Searching crystals of space group P-6m2 for a target elastic constant C13

Which of these 11 crystals of space group P-6m2 reaches an elastic constant C13 of 61.44 GPa, to within 5.00 GPa? To find out, we run PET-OMat-S calculations in UPET, one crystal after another. Each candidate's mean nearest-neighbour distance is known from previous calculations and is listed below.

| candidate | mean nearest-neighbour distance (Å) |
|---|---|
| CoCuSn2 | 2.57 |
| InPd4Bi | 2.73 |
| CrMo3N4 | 2.11 |
| ScZrInC | 2.53 |
| CrFeB4 | 1.88 |
| Co2PI | 2.42 |
| DyFeCo4 | 2.49 |
| Ir4SiGe | 2.54 |
| TiNbInC | 2.38 |
| MgPb3 | 3.34 |
| KTiAsCl2 | 2.61 |

Previous results for crystals of space group P-6m2 show elastic constant C13 mostly decreasing as mean nearest-neighbour distance increases, so the candidates are chosen with that in mind. The first candidate is CrMo3N4, and its elastic constant C13 comes out at 180.76 GPa. We need to come down, so we try MgPb3, whose mean nearest-neighbour distance of 3.34 Å is larger. The calculation gives 29.51 GPa. That is too low, so we move to a crystal with a smaller mean nearest-neighbour distance: InPd4Bi, at 2.73 Å. It gives 71.10 GPa. This is where the search stops. Judging by the results and the guiding rule, a matching crystal would have a mean nearest-neighbour distance somewhere between 2.73 Å and 3.34 Å. Among the candidates not yet tried, none lies there. The closest result so far is 71.10 GPa, for InPd4Bi.